Which of the 13 films that contain yttrium has an ionisation energy of 5.017 eV, within 0.100 eV, is found by calculating candidates in turn with r2SCAN in VASP.

Earlier calculations give the band gap for each candidate, as listed below.

| candidate | crystal structure | film | band gap (eV) |
|---|---|---|---|
| YH2Cl(11-20) | P6/mmm | 3.8 Å | 3.25 |
| CsYHgSe3(110) | Cmcm | 12.2 Å | 2.34 |
| YSc2N3(001) | Cmcm | 9.3 Å | 0.63 |
| YClO(100) | P4/nmm | 7.7 Å | 5.22 |
| YWN3(001) | C2/c | 5.8 Å | 2.01 |
| Y2Si2O7(010) | P2_1/c | 10.8 Å | 4.77 |
| YCrO3(001) | Pnma | 5.2 Å | 1.41 |
| Y2ScAlO6(11-20) | P-6m2 | 5.3 Å | 3.44 |
| RbYS2(11-20) | R-3m | 8.2 Å | 2.89 |
| YScInN3(010) | Imm2 | 7.1 Å | 1.60 |
| YSc2In3N6(100) | C2/m | 20.9 Å | 1.77 |
| LaLuY2O6(010) | Cm | 5.5 Å | 2.84 |
| YTeCl(11-20) | P6_3mc | 4.2 Å | 2.30 |

Within films that contain yttrium, earlier results show that candidates with a larger band gap mostly have a higher ionisation energy. The next candidate is chosen accordingly. LaLuY2O6(010) is calculated first and gives 4.102 eV. Since the value is below the target, we move to a larger band gap and take Y2ScAlO6(11-20), whose band gap is 3.44 eV. The result is 5.030 eV. This is the crystal that was looked for. The search took two runs.